I want to find the biaxial strain in the (0001) plane at which CdS (wurtzite) has a minimum direct gap of 1.92 eV, within 0.01 eV. For this I use HSE06@PBE in GPAW. The crystal structures had been relaxed beforehand with a different method, PBE. My calculations are limited to the following settings: 0, +1, +2 and +3 %.

My first calculation is at 0 %. It gives 1.99 eV.

My first run used a setting at one end of the range, and the value came out too high. That leaves settings on one side only, so I try +2 % next, which gives 1.91 eV.

This is near enough to 1.92 eV, and the search is finished.

Interpolating between the runs, I would expect exactly 1.92 eV at about +1.75 %.